For FeNiPt (P3m1), the biaxial strain in the (0001) plane is sought at which the density equals 13.82 g/cm³ to within 0.02 g/cm³. The runs were made in LAMMPS 22 Jul 2025 with EAM. The choice of setting is confined to 0, +1, +2 and +3 %, as runs cannot be performed anywhere else.

A first run was made at 0 %, giving 14.12 g/cm³. Because stretching a crystal usually lowers its density, a value that is too high indicates on which side the next setting should lie. The run is therefore made with +2 %. It gives 13.81 g/cm³. The tolerance is met, so the search is ended here. From interpolation between the runs, exactly 13.82 g/cm³ is estimated to occur at about +1.94 %.